The question is at which pressure the density of states near the Fermi level of LaZn2 (Imma) reaches 0.604 states/eV per atom, within 0.010 states/eV per atom. This can be answered with calculations using PBE in CP2K 2026.2. The atomic positions and cell shapes were taken from a prior r2SCAN relaxation. Only the following settings can be run: 0, 2, 4 and 6 GPa.

Starting at 0 GPa, the calculation gives 0.802 states/eV per atom.
At an end of the range, the first value was too high. There is nothing further out to try, so the search steps inward to 4 GPa, where the value is 0.651 states/eV per atom.
Drawing a straight line through the last two points puts the target near 5.2 GPa. I used 6 GPa, the closest available setting, and got 0.605 states/eV per atom.
That falls within the tolerance around the target, which ends the search.